We look for a crystal with a transverse speed of sound of 3.01 km/s, within 0.06 km/s, among 10 crystals that contain germanium. Each candidate is calculated separately with MACE-MPA-0, using MACE. The mean atomic mass is already known for each candidate and is listed in the following table.

<table>
<tr><th>candidate</th><th>mean atomic mass (u)</th></tr>
<tr><td>Ge2SnTeSe2 (P3m1)</td><td>91.6</td></tr>
<tr><td>Si3Ge2SnC2 (P3m1)</td><td>46.5</td></tr>
<tr><td>Co5Si3Ge2 (P2/m)</td><td>52.4</td></tr>
<tr><td>LiAlGe (half-Heusler)</td><td>35.5</td></tr>
<tr><td>TiCo6Si3Ge3 (P3m1)</td><td>54.1</td></tr>
<tr><td>GeSn3C2 (C222_1)</td><td>75.5</td></tr>
<tr><td>Ni2SiGe (Pmm2)</td><td>54.5</td></tr>
<tr><td>Ni3IrSi2Ge2 (Pm)</td><td>71.2</td></tr>
<tr><td>SrGe6N8 (Imm2)</td><td>42.4</td></tr>
<tr><td>ZnCu2GeTe4 (Ama2)</td><td>96.9</td></tr>
</table>

Earlier results for crystals that contain germanium show that those with a higher mean atomic mass mostly have a lower transverse speed of sound. This trend guides the choice of the next candidate.

We begin with SrGe6N8, for which the calculation gives 3.09 km/s.

The result lies above the target, so the next choice is Si3Ge2SnC2, with a higher mean atomic mass of 46.5 u. This gives 2.99 km/s.

Its result matches the target of 3.01 km/s within the tolerance, so the search stops after two runs with this crystal.